# Selecting a crystal by density from crystals of space group I-4m2

Which of 9 crystals of space group I-4m2 comes to a density of 4.36 g/cm³, within 0.09 g/cm³? Calculations with PET-MAD-S 1.6 in UPET 0.3.1, made one candidate at a time, answer this. The search draws on the known mean atomic mass of each candidate, given in this table.

| candidate | mean atomic mass (u) |
|---|---|
| K5BaSrSb3 | 78.57 |
| InSb | 118.29 |
| Al3Sb2P | 59.24 |
| InGeSbS4 | 62.49 |
| Ga2InSb2N | 85.30 |
| B3Sb2P | 51.15 |
| Mg3Hg2Se5 | 86.90 |
| Cd5SeS4 | 76.93 |
| Ga3Sb2P | 80.61 |

In earlier results for crystals of space group I-4m2, those with a higher mean atomic mass mostly had a higher density. I relied on this when choosing the next candidate.

A first calculation for Cd5SeS4 gave 4.91 g/cm³. This is too high, so I turned to a crystal with a lower mean atomic mass: InGeSbS4, whose mean atomic mass is 62.49 u. It gave 4.63 g/cm³. As the result was above the target, the next candidate needed a lower mean atomic mass. Al3Sb2P, with 59.24 u, gave 3.75 g/cm³. I found no crystal that meets the target of 4.36 g/cm³. Judging by the values obtained and by the rule used to choose candidates, the sought crystal would have a mean atomic mass from 59.24 u to 62.49 u. None of the candidates not yet computed lies in this interval. Of those computed, InGeSbS4 came closest, with 4.63 g/cm³.